## Setting the minimum optical phonon frequency of TiAlIrRu (P4mm) by strain along [001] under uniaxial stress

Using GPAW 26.7.0 at the PBEsol level, we searched for the strain along [001] under uniaxial stress giving TiAlIrRu (P4mm) a minimum optical phonon frequency of 139.1 cm⁻¹, within 0.8 cm⁻¹. Only -1.5, 0, +1.5 and +3 % can be used as settings for the runs.

At 0 % the result is 145.1 cm⁻¹. That is too high, and one run does not show which way to go, so we tried +3 % next, which gives 137.8 cm⁻¹. Between 0 % and +3 % the target must be crossed, so +1.5 % comes next. It gives 141.6 cm⁻¹. No setting meets the tolerance. The target of 139.1 cm⁻¹ lies between the results for the neighbouring settings +1.5 % and +3 %, but neither is close enough. The closer is +3 %, at 137.8 cm⁻¹. A straight line between the two results reaches the target at about +2.5 %.